Among 13 crystals of space group P-6m2 that contain silicon, we seek one with a maximum zone-centre phonon frequency without LO shift of 430 cm⁻¹ within 10 cm⁻¹. The maximum zone-centre phonon frequency without LO shift is calculated for one candidate at a time with PET-OMAD-S in UPET. Earlier calculations provide the mean nearest-neighbour distance for every candidate, as summarised in the following table.

| candidate | mean nearest-neighbour distance (Å) |
|---|---|
| Mo2SiC | 2.276 |
| TiSiO4 | 1.666 |
| Sc2CuSiN4 | 1.942 |
| TiTaSi2 | 2.650 |
| Cd3Si3B2C2 | 2.128 |
| LaRu3SiSb | 2.623 |
| GaAu2Si2B | 2.431 |
| GaCu2Si2B | 2.325 |
| ZnSiN2 | 1.922 |
| TiWSi2 | 2.571 |
| W2SiC | 2.286 |
| V6SiGe | 2.580 |
| BaAlSi | 2.833 |

For crystals of space group P-6m2 that contain silicon, prior data suggest that the mean nearest-neighbour distance and the maximum zone-centre phonon frequency without LO shift move in opposite directions: a larger mean nearest-neighbour distance mostly coincides with a lower maximum zone-centre phonon frequency without LO shift. This relation is used to guide the search.

Calculation of the maximum zone-centre phonon frequency without LO shift of LaRu3SiSb, the first candidate, gives 385 cm⁻¹.

This result is too low, so a crystal with a smaller mean nearest-neighbour distance is chosen next: TiWSi2, with a mean nearest-neighbour distance of 2.571 Å. It gives 431 cm⁻¹.

Its result meets the target of 430 cm⁻¹, so this is the crystal that was looked for.